We search 11 crystals of the CdI2 type for one with a density of 8.017 g/cm³, within 0.300 g/cm³. Each candidate is calculated separately with PBEsol in VASP 6.6.1.

The table lists the known mean atomic mass of every candidate.

```
candidate  mean atomic mass (u)
Ti2S                         43
BaSi2                        64
CoGe2                        68
PdTe2                       121
TaMo2                       124
Ag2Au                       138
Co2Ru                        73
MgSi2                        27
CoCu2                        62
PtTe2                       150
NiTe2                       105
```

We use a trend from earlier results for crystals of the CdI2 type: where the mean atomic mass is higher, the density is mostly higher. The first candidate is BaSi2. Its density comes out as 4.383 g/cm³. Since the result is too low, the next candidate has a higher mean atomic mass: PdTe2, at 121 u, giving 8.376 g/cm³. Since the result is too high, the next candidate has a lower mean atomic mass: NiTe2, at 105 u, giving 7.976 g/cm³. This is the crystal we wanted. We stop here.